### Setting the maximum zone-centre phonon frequency without LO shift of SnSe (single layer) with the biaxial strain in its plane: a worked example

We want the maximum zone-centre phonon frequency without LO shift of SnSe (single layer) to equal 203.68 cm⁻¹, within 0.70 cm⁻¹. The setting we vary is the biaxial strain in its plane. Each run is a PBEsol calculation in VASP. Only the following settings can be chosen for a run: -2, -1, 0, +1 and +2 %.

The first run is at 0 %. It gives 198.31 cm⁻¹. The target is higher than this. With only one run, the direction is unknown. So we also calculate at -2 %, which yields 188.98 cm⁻¹. From the last two runs, a linear estimate gives about +1.2 %. The nearest available setting is +1 %. It yields 201.66 cm⁻¹. The result got closer to the target. It still has not reached it. We go on to +2 % and get 203.84 cm⁻¹. This value lies within the tolerance. The search ends after four runs. For a finer answer, interpolate between the runs. This gives about +1.93 % for exactly 203.68 cm⁻¹.